Which of 15 crystals that contain aluminium has a formation energy of -0.418 eV/atom, within 0.090 eV/atom? To find out, the formation energy is calculated for one candidate at a time with PBE in CP2K 2026.2.

The volume per atom of every candidate is already known from earlier calculations, as the following table shows.

| candidate | structure | volume per atom (Å³) |
|---|---|---|
| Al2In2Sb3As | Cmm2 | 31.62 |
| AlSb3As2P2 | Pm | 24.78 |
| Mo2AlC | P6_3/mmc | 13.35 |
| Al2GaCo2 | P3m1 | 13.65 |
| AlGaSbAs | Pmm2 | 26.98 |
| TaAl2SbO8 | P2 | 10.40 |
| ZnAlRe2Mo2 | Cm | 15.07 |
| Al2SnPbO6 | Imm2 | 11.19 |
| Al2GaInO6 | P-6m2 | 11.35 |
| TaAl2BiO8 | P2 | 10.86 |
| AlNi2Mo | Heusler | 12.90 |
| TiAlMo2 | Heusler | 15.65 |
| Al3SbAs2 | I-4m2 | 25.76 |
| AlGa2Sb3 | Cm | 30.40 |
| Al3Ga2Sb3As2 | Cm | 27.63 |

In earlier results for crystals that contain aluminium, a larger volume per atom has mostly been accompanied by a higher formation energy. We use this trend to decide which of the candidates to examine. Our first calculation is for TaAl2SbO8, and it returns a formation energy of -2.387 eV/atom. Being below the target, the result points toward a larger volume per atom, so we calculate Al3Ga2Sb3As2 (27.63 Å³) and find -0.259 eV/atom. A straight line through the last two results puts the target at a volume per atom of about 26.34 Å³. Of the candidates left, Al3SbAs2 comes nearest, at 25.76 Å³, and it gives -0.369 eV/atom. This crystal is therefore the one the search was looking for.